## The biaxial strain in the (001) plane at which Ti2BrN2Cl (Pmm2) reaches a desired mean nearest-neighbour distance

This search asks which biaxial strain in the (001) plane gives Ti2BrN2Cl (Pmm2) a mean nearest-neighbour distance of 2.154 Å, to within 0.001 Å. Each step is an LDA calculation in CP2K. Each candidate setting must come from this list: -1.5, -0.75, 0, +0.75 and +1.5 %.

At 0 %, the calculation returns 2.146 Å.

The value so far is too low. Since stretching a crystal usually moves its atoms apart, the next run moves to +1.5 %, which gives 2.154 Å.

This result lies close enough to the target of 2.154 Å, and the search ends after two runs.